### Screening crystals of space group Pnma for a target density

The question was which of these 10 crystals of space group Pnma has a density of 7.51 g/cm³, give or take 0.09 g/cm³. I ran the candidates one by one with PET-OMAD-S in UPET.

For guidance I used the mean atomic mass, which is known for all of them:

| candidate | mean atomic mass (u) |
|---|---|
| Mg3PN | 23.58 |
| GeSe | 75.80 |
| BaAl2Si2 | 49.49 |
| ZrSi | 59.65 |
| CsPbBr3 | 115.96 |
| AuAsS | 101.32 |
| LiCdPO4 | 30.62 |
| YAl3Ni | 45.71 |
| BaZrSe3 | 93.09 |
| BaCl2 | 69.41 |

Earlier results for crystals of space group Pnma show that those with a higher mean atomic mass mostly have a higher density. I used that to pick the next candidate. The first run was for LiCdPO4. It gave a density of 4.39 g/cm³. The result was below the target. So I went to a higher mean atomic mass and chose AuAsS (101.32 u). That gave 7.51 g/cm³. That matches 7.51 g/cm³ within the tolerance. This is the one. It took two runs.